### The thickness of a film with (110) faces at which InN (zinc blende) attains a chosen minimum direct gap

For InN (zinc blende), we searched for the thickness of a film with (110) faces that brings the minimum direct gap to 0.80 eV, allowing a deviation of 0.01 eV, using r2SCAN as implemented in VASP. Runs are available at 5.3, 7.1, 8.8 and 10.6 Å and at no other settings.

The first run, at 8.8 Å, gives 0.65 eV. The result is below the target, but from one run the direction to take is unclear. A run at 5.3 Å gives 0.88 eV. Between 5.3 Å and 8.8 Å the result passes the target. A run at 7.1 Å, within that range, gives 0.81 eV. That result lies within the tolerance, and no further runs were needed. The search took three runs in total.